We search 10 films that contain oxygen for one with an ionisation energy of 6.1 eV, give or take 0.1 eV, running r2SCAN in the unnamed plane-wave code for one candidate at a time. The structures come from an earlier relaxation with PBEsol, a different method from the one used here.

For each candidate, the band gap is already known from earlier calculations. The table collects these values.

| candidate | crystal structure | film | band gap (eV) |
|---|---|---|---|
| ScGaO3(11-20) | R3c | 5.2 Å | 3.50 |
| AlBiO3(11-20) | R3c | 10.7 Å | 2.57 |
| Y2O3(100) | C2/m | 18.2 Å | 4.14 |
| Ba2LaTaO6(010) | C2/m | 9.1 Å | 2.60 |
| ScInO3(11-20) | R3c | 10.8 Å | 2.61 |
| In2AgAuO4(11-20) | P-6m2 | 6.6 Å | 0.16 |
| Ta2O5(010) | Pmmn | 19.5 Å | 1.46 |
| Na2PbO2(010) | P2_12_12_1 | 6.8 Å | 1.70 |
| NbVO4(100) | Imm2 | 7.9 Å | 0.19 |
| Ti3O5(001) | Cmcm | 5.0 Å | 1.21 |

Earlier results for films that contain oxygen show that those with a larger band gap mostly have a higher ionisation energy. This guides the choice of candidates. The calculation for In2AgAuO4(11-20), our first pick, gives 4.7 eV. That is too low, so we move to a crystal with a larger band gap: Na2PbO2(010), at 1.70 eV. It gives 3.8 eV. Against expectation, Na2PbO2(010) takes us further from the target. Clearly the band gap is not the only factor. We carry on. Since the value is too low, we try ScGaO3(11-20), which has a larger band gap (3.50 eV). Result: 6.8 eV. The linear estimate from the last two results points to a band gap near 3.08 eV. The closest remaining candidate is ScInO3(11-20), at 2.61 eV. Result: 6.9 eV. ScInO3(11-20) breaks the expected trend and moves the value away from the target. We note that the band gap is not everything and continue. We need a lower value and turn to AlBiO3(11-20), with a smaller band gap of 2.57 eV. It returns 6.1 eV. The result meets the target of 6.1 eV, so this crystal is the answer.